Screening of crystals of three elements by minimum direct gap

The minimum direct gap was to come to 1.494 eV, within 0.200 eV, for one of 13 crystals of three elements. The candidates were calculated singly with B3LYP in VASP. The structures used here came from an earlier relaxation with PBEsol. The table below lists the known mean atomic mass of each candidate.

| candidate | structure | mean atomic mass (u) |
|---|---|---|
| BiSbO4 | P2_1/c | 65.8 |
| MgAl2O4 | spinel | 20.3 |
| Zn2BeS3 | P3m1 | 39.3 |
| TaVO5 | P2_1/m | 44.6 |
| BeSeO4 | I-4 | 25.3 |
| CaCd2As2 | P-3m1 | 82.9 |
| SiSnC2 | P-4m2 | 42.7 |
| SiSnC2 | P6_3mc | 42.7 |
| Mg4CdO5 | I-4m2 | 29.0 |
| Ca3BiN | Pm-3m | 68.6 |
| Sc5In2N7 | C2/m | 39.5 |
| Mg2SnO4 | I-42d | 33.0 |
| In2SbAs | P-4m2 | 106.6 |

For crystals of three elements, a higher mean atomic mass had mostly gone with a smaller minimum direct gap in earlier results, and this was used to decide which candidate to try. The first candidate was SiSnC2 (P-4m2), with a minimum direct gap of 3.440 eV. Being too high, the result pointed to a higher mean atomic mass. BiSbO4 (65.8 u) was calculated next and gave 3.148 eV. This was too high, so a crystal with a higher mean atomic mass came next: CaCd2As2, whose mean atomic mass was 82.9 u. It gave 1.518 eV. This one fell within the tolerance and was taken as the result of the search for 1.494 eV.